At which share of Zn replaced by In does the lattice parameter a of BaZn2O3 (Immm) reach 3.548 Å, within 0.001 Å? Calculations with r2SCAN in the unnamed plane-wave code answer this. The choice of setting is limited to 0, 5.56, 10 and 25 %.

At 0 %, the first run gives 3.531 Å. The first value was too low, and it came from an end setting. Only one direction is open. The next run uses 5.56 % and gives 3.540 Å. A linear estimate from the last two runs gives about 10.5 %. The closest setting we can use is 10 %. The result is 3.547 Å. The value lies within the tolerance, so we stop.